The aim here is to find the share of S replaced by Se at which the lattice parameter b of HfSnS4 (single layer) reaches 6.443 Å, within 0.010 Å. This is done with calculations using PBEsol in SIESTA. It should be kept in mind that runs are possible only at 0, 25, 50, 75 and 100 %.

The search starts at 100 %, where the result is 6.638 Å.

Since the first result was too high and it came from the setting at the very end of the range, the search had to move in the only direction left. This led to 50 %, which gave 6.494 Å.

Drawing a straight line through the last two results puts the target at about 32 %. The closest available setting is 25 %, and there the value is 6.436 Å.

Since this lies within the tolerance, no further runs are needed.